### Finding the pressure that gives Sc2TiPbO6 (R32) its desired lattice parameter a

Calculations with r2SCAN, performed in GPAW, are used to locate the pressure at which Sc2TiPbO6 (R32) has a lattice parameter a of 5.495 Å, within 0.004 Å. Within this study, a crystal can be computed at 0, 3, 6 and 9 GPa only.

The search begins at 0 GPa, where the result is 5.571 Å.

It is well established that pressure usually shortens the lattice parameters. As the current result was too high, the setting 3 GPa was the sensible next choice, and it returned 5.543 Å.

The two latest results, joined by a straight line, suggest about 8.1 GPa. At 9 GPa, the closest available value, the calculation gives 5.497 Å.

That is close enough to the target of 5.495 Å, so the search stops after three runs.